### Matching a wanted phonon-limited hole mobility at 300 K within a set of crystals of space group I-42d

Which of 8 crystals of space group I-42d has a phonon-limited hole mobility at 300 K of 593.6 cm²/(V s), within 30.0 cm²/(V s)? We calculate the phonon-limited hole mobility at 300 K for one candidate at a time, with r2SCAN in VASP. For the mobility, the bands were fitted to HSE06 in VASP, and the electron–phonon couplings come from a GGA in Quantum ESPRESSO.

Earlier calculations give the effective hole mass of each candidate. The table below lists them.

```
candidate  hole mass (mₑ)
MgGeN2              0.591
B2SeC               0.332
Al2CO               1.310
B2CS                0.326
ZnBeS2              0.626
Al2TeC              0.412
Si2BP               0.285
BeGeN2              0.524
```

For crystals of space group I-42d, earlier results link effective hole mass and phonon-limited hole mobility at 300 K. Where the effective hole mass is larger, the phonon-limited hole mobility at 300 K is mostly lower. This helps us pick candidates.

Our first choice is B2SeC. The calculated phonon-limited hole mobility at 300 K is 902.8 cm²/(V s). The result is too high. A crystal with a larger effective hole mass should help. We choose MgGeN2, at 0.591 mₑ, and get 56.5 cm²/(V s). A linear estimate through the two most recent results gives an effective hole mass of about 0.427 mₑ. Of the candidates still available, Al2TeC lies nearest at 0.412 mₑ, and its result is 69.1 cm²/(V s). No crystal was found. The wanted effective hole mass lies between 0.332 mₑ and 0.412 mₑ, judging by the results and the rule that guided the search. The untried candidates all fall outside this range. The closest was B2SeC, with 902.8 cm²/(V s).